# Selecting a crystal with a target elastic constant C44 from crystals that contain gallium

From 10 crystals that contain gallium, a crystal with an elastic constant C44 of 60.95 GPa, within 2.00 GPa, was sought. Each candidate was calculated individually with PET-OMAD-S in UPET.

The formation energy of each candidate, known from earlier calculations, is listed below.

```
candidate              formation energy (eV/atom)
AlGaIn2N4 (P3m1)                          -0.4417
Ga2In3AsN6 (P3m1)                         -0.0006
GaInPt (half-Heusler)                     -0.4652
Ga4SbAs3 (I-42m)                          -0.2518
Sc6GaN7 (R-3m)                            -1.8199
GaInSbN (P3m1)                             0.1030
Zr2Al3Ga3 (P-4m2)                         -0.5027
ScGaAg2 (Heusler)                         -0.3312
Ga6InSb7 (R3m)                            -0.1084
Sc3GaSi (Pm-3m)                           -0.1939
```

For crystals that contain gallium, previous results indicated that a higher formation energy was mostly accompanied by a lower elastic constant C44. This trend was used to choose the next candidate. The first candidate was AlGaIn2N4, for which the elastic constant C44 came out as 56.18 GPa. As the last result was too low, the search moved to a lower formation energy and took Zr2Al3Ga3 (-0.5027 eV/atom), giving 60.44 GPa. This crystal was therefore the one sought, and the search ended.